A value of the pressure is looked for at which the lattice parameter b of Al9Ru2 (P2_1/c) lies within 0.01 Å of 6.44 Å. The calculations are done in the unnamed plane-wave code with PBE. It should be kept in mind that runs are possible at 0, 1.5, 3 and 6 GPa and at no other settings.

At 0 GPa, the first run gives 6.52 Å. A value that is too high has been obtained. As pressure usually shortens the lattice parameters, the next run is made at 1.5 GPa. This run yields 6.50 Å. From the last two runs, a straight line gives about 6.0 GPa for the target. The closest available setting, 6 GPa, is chosen, and 6.44 Å is found. This is within the tolerance, so the search is complete.

A complete list of the runs, in the order in which they were made, is given below.

\begin{tabular}{lr}
\hline
pressure (GPa) & b (Å) \\
\hline
0 & 6.52 \\
1.5 & 6.50 \\
6 & 6.44 \\
\hline
\end{tabular}